The goal is a change in volume per atom of −4.0 %, within 0.2 %. There are 11 point defects in crystals that contain silver to choose from, and each is calculated with LDA in SIESTA only when needed. The table below lists the distance to the site's neighbours of every candidate, taken from earlier calculations.

```
candidate,crystal structure,defect,mean distance to neighbours (Å)
In5AgS8,F-43m,20% Zn,2.51
In4Ag3,Amm2,6.25% Cd,3.02
AgI,rock salt,25% S,2.88
AlAgSb4O12,P2/m,25% Sn,2.07
CuAg5Sn2,P2_1/m,12.5% Bi,2.96
Ag2AuSn,P3m1,25% Cd,3.05
SrAgAs,P6_3/mmc,12.5% Cd,2.62
Ag3SbS3,R3c,"N-doped, cell of 28 atoms",2.11
AlAgTe2,R-3m,"Sb-doped, cell of 28 atoms",2.81
MgAgSb,half-Heusler,"Ge-doped, cell of 24 atoms",2.68
Ag2O,Cmme,"25% N, +1.6% biaxial strain in the (110) plane",1.98
```

Among point defects in crystals that contain silver, earlier results show that a larger distance to the site's neighbours mostly goes with a larger change in volume per atom. We use this to choose the next candidate.

The search begins with Sb-doped AlAgTe2, whose change in volume per atom is −0.3 %. With the value above the target, In5AgS8 with 20% Zn is chosen for its smaller distance to the site's neighbours of 2.51 Å. It yields −3.9 %. This crystal matches the target of −4.0 % within the tolerance, so it is the one we were looking for.